At which pressure does the lattice parameter a of Sn (diamond) come to 6.4768 Å, within 0.0040 Å? We determine this with r2SCAN+D3(BJ) in GPAW. Calculations are possible at 0, 0.5, 1 and 2 GPa and at no intermediate or further settings.

We start at 0 GPa and obtain 6.5216 Å. So far the result is too high, and pressure usually shortens the lattice parameters. The search therefore continues with 1 GPa and obtains 6.4764 Å.

The result meets the target within the tolerance, and the search stops after two runs. By interpolation, we estimate that exactly 6.4768 Å lies at about 0.991 GPa.